### Search over pressure for a target minimum direct gap of Se (P3_121)

At which pressure does the minimum direct gap of Se (P3_121) reach 0.44 eV, within 0.06 eV? r2SCAN calculations in the unnamed plane-wave code answer this. The answer is limited to the computed settings, which are 0, 0.3, 0.7, 1.5, 3, 4.5, 5, 7.5 and 10 GPa.

At 4.5 GPa, the starting point, the result is 0.72 eV. The value is above the target. With one point the direction is unknown, so the next run is at 10 GPa, giving 0.31 eV.

A linear estimate through the last two points gives about 8.26 GPa, so the next run is at 7.5 GPa. It yields 0.45 eV. This satisfies the tolerance. No more settings are tried.